Tuning the mean nearest-neighbour distance of GaIn3O6 (R3) through the biaxial strain in the (0001) plane

This search targets a mean nearest-neighbour distance of 2.0714 Å (within 0.0010 Å) for GaIn3O6 (R3) by varying the biaxial strain in the (0001) plane. All runs use MACE-MPA-0 in MACE 0.3.16. The settings available to me were -2.4, -1.6, -0.8 and 0 %, and I have no results in between.

A first calculation at -2.4 % results in 2.0503 Å. At this point my result was too low. It is known that stretching a crystal usually moves its atoms apart, so the next setting I chose was -0.8 %, and it yielded 2.0644 Å.

A linear estimate from the last two points gives about -0.01 %. I therefore run at 0 %, the nearest available setting, and get 2.0720 Å. This matches the target of 2.0714 Å within the tolerance, so I stopped the search after three runs.